The 10 crystals of space group I4mm considered here are calculated one at a time with vdW-DF in SIESTA, until one gives a formation energy of -2.3459 eV/atom within 0.1000 eV/atom. Earlier calculations give the volume per atom of every candidate, as set out in the following table.

```
candidate	volume per atom (Å³)
HfWO5	19.890
Ti2NiCu3W2	14.549
Ti2CoCu3W2	14.485
Ti2Cu3RuW2	15.057
TiWO5	17.988
NbWO5	19.002
VWO5	17.135
Ti2Cu3IrW2	15.109
Ti2GePbO6	14.603
Ir5Sn7	21.808
```

Among crystals of space group I4mm, a larger volume per atom has mostly gone with a lower formation energy in earlier results, and the choice is guided by this. The first calculation, for Ti2Cu3IrW2, yields -0.0310 eV/atom. With the result above the target, HfWO5 follows, having a volume per atom of 19.890 Å³, which is larger. Its result is -2.7717 eV/atom. Linear estimation from the last two results points to a volume per atom near 19.147 Å³. NbWO5, whose volume per atom is 19.002 Å³, is the closest left, and it gives -2.3992 eV/atom. This crystal meets the target within the tolerance and is the one sought, found after three runs.